## Search over strain along [100] under uniaxial stress for a chosen transverse strain of SnF2 (P4_12_12)

I want the strain along [100] under uniaxial stress that brings the transverse strain of SnF2 (P4_12_12) to -0.3 %, within 0.1 %, and I find it through PET-OMat-S calculations in UPET. Runs are possible at -1.6, -0.8, +0.8 and +1.6 %, and at no settings outside this list.

Starting at +1.6 %, I get -0.6 %.

So far the result has been too low. A crystal that is stretched in one direction usually shrinks across it, which is why I chose +0.8 % for the next run. The result was -0.3 %.

That is within the tolerance, so the search stops here.